We calculate the work function of 13 films with (010) faces that contain silicon one after another, with PBE in Quantum ESPRESSO, until one lands within 0.03 eV of 3.92 eV. The mean nearest-neighbour distance of each candidate is known from earlier calculations and appears below.

| candidate | crystal structure | film | mean nearest-neighbour distance (Å) |
|---|---|---|---|
| TiSiGe(010) | Imm2 | 5.2 Å | 2.6524 |
| Ni2SiGe(010) | P2_1/m | 6.9 Å | 2.2873 |
| TiSi2(010) | Fddd | 4.1 Å | 2.4830 |
| CoNiSi2(010) | Pmc2_1 | 11.7 Å | 2.2552 |
| HfCo2WSi2(010) | Pmc2_1 | 7.1 Å | 2.4000 |
| PdSi(010) | Pnma | 3.5 Å | 2.3522 |
| Ca4AgAuSi2(010) | – | 8 Å, Au at the surface | 2.7937 |
| ZrHfCo4Si4(010) | C2/m | 3.7 Å | 2.3179 |
| NiPdSi2(010) | Pmc2_1 | 11.9 Å | 2.3500 |
| PdW2Si2Ge(010) | – | 8 Å, Pd at the surface | 2.6156 |
| TiTaSiGe(010) | Cm | 5.3 Å | 2.5152 |
| ZrHfSi2(010) | P2_1/m | 3.8 Å | 2.5775 |
| CoNiSiGe(010) | Pmn2_1 | 5.3 Å | 2.3461 |

The choice follows a trend seen in earlier results for films with (010) faces that contain silicon. Those with a larger mean nearest-neighbour distance mostly have a smaller work function. The first calculation treats Ni2SiGe(010) and yields 4.65 eV. The value is too high. Next comes TiTaSiGe(010), with a larger mean nearest-neighbour distance of 2.5152 Å, and it gives 4.31 eV. A linear estimate points to a mean nearest-neighbour distance of roughly 2.7766 Å. The closest remaining candidate is Ca4AgAuSi2(010), with 2.7937 Å. It yields 2.90 eV. The linear estimate from the last two results is a mean nearest-neighbour distance of about 2.5922 Å. The nearest remaining candidate is ZrHfSi2(010), at 2.5775 Å, which gives 3.93 eV. This crystal is the one the search looks for, and the search ends after four runs.